We have 8 crystals of three elements and want one whose minimum direct gap is 0.5 eV, plus or minus 0.1 eV. One candidate at a time, we calculate it with r2SCAN in VASP 6.6.1.

So before starting, here is the formation energy of each candidate, as found in earlier calculations.

| candidate | formation energy (eV/atom) |
|---|---|
| VAg3Se4 (I-43m) | -0.2504 |
| NaNbN2 (R-3m) | -1.0428 |
| MgCdO2 (I-42d) | -2.0387 |
| YNbO4 (P2_1/c) | -3.4131 |
| Cs2PdF6 (Fm-3m) | -2.3683 |
| AlIn3N4 (Cm) | -0.4723 |
| Si3GeO8 (P-4m2) | -2.6831 |
| SiGe2C3 (P3m1) | 0.2185 |

So for crystals of three elements, the earlier results suggest a rule: when the formation energy is higher, the minimum direct gap is mostly smaller. We use that to pick candidates. First we calculate Cs2PdF6. The result is 2.8 eV. The value is above the target, so we move to VAg3Se4, with its higher formation energy of -0.2504 eV/atom. It gives 0.2 eV. If we draw a straight line through the last two points, the target sits at a formation energy near -0.4948 eV/atom. The closest remaining candidate is AlIn3N4, at -0.4723 eV/atom, which gives 0.7 eV. We've now done three runs, and it's worth stepping back. The pattern in the results, together with the search rule, points to a formation energy between -0.4723 eV/atom and -0.2504 eV/atom. When we check the candidates we haven't run yet, none of them has a value there. So we stop here without a match, and the closest result remains 0.7 eV for AlIn3N4.